Search over biaxial strain in the (0001) plane for a chosen density of states near the Fermi level of Co2RhRu (P3m1)

This search looks for the biaxial strain in the (0001) plane at which the density of states near the Fermi level of Co2RhRu (P3m1) equals 1.04 states/eV per atom within 0.01 states/eV per atom. Each run is an rSCAN calculation in VASP. For the structures, I used the result of a relaxation with PBEsol done before these runs. Only the following settings can be used for a run: -1.5, -0.75, 0, +0.75 and +1.5 %.

I start at 0 %, which gives 1.00 states/eV per atom.

Since the result is too low and one point does not show the direction, I add a run at +1.5 %. It yields 1.04 states/eV per atom. The search is complete after two runs, as the result falls within the tolerance.